Question: which of 12 crystals that contain selenium has a density of 9.909 g/cm³, within 0.200 g/cm³? The density is calculated with PBE+D3(BJ) in the unnamed code, one candidate at a time. For every candidate, the mean atomic mass is already known. It is listed below.

\begin{tabular}{lrr}
\hline
candidate & structure & mean atomic mass (u) \\
\hline
NaAsSe2 & R-3m & 64.0 \\
WSeS & R3m & 98.3 \\
Pt6Te6SeS5 & P31m & 120.9 \\
AlGa3In4Se6S2 & P3m1 & 77.1 \\
Bi2TeSe & P3m1 & 156.1 \\
TiNbW2Se4S4 & P-6m2 & 79.4 \\
GaSe & P6\_3/mmc & 74.3 \\
HfSeS & Cm & 96.5 \\
Re2W3Se5S5 & Cm & 98.6 \\
PtSeS & P1 & 102.0 \\
WMo2Te3Se3 & Cm & 110.6 \\
Ga4Se3S & P3m1 & 68.5 \\
\hline
\end{tabular}

The choice follows a trend seen in earlier results for crystals that contain selenium. There, a higher mean atomic mass mostly means a higher density. The first candidate is NaAsSe2. Its density is 4.742 g/cm³. The result is below the target. Pt6Te6SeS5 has a higher mean atomic mass (120.9 u) and is tried next. It gives 9.815 g/cm³. This crystal meets the target. Done.